Aim: find the thickness of a hydrogen-capped film with (11-20) faces at which the ionisation energy of Ge (P6_3/mmc) reaches 4.6 eV, within 0.1 eV. Calculations with SCAN in VASP answer this. Before these calculations, the structures had been relaxed with r2SCAN. Calculations can be done at 4, 6, 8 and 10 Å and at no other setting.

The first run, at 4 Å, gives 5.6 eV. The value from the first run is too high. That run used an extreme setting, so only one direction is left. We take 8 Å next. The result is 4.8 eV.

The value moved toward the target but did not reach it. So the run at 10 Å goes further. It gives 4.6 eV. This matches 4.6 eV within the tolerance. The search stops after three runs.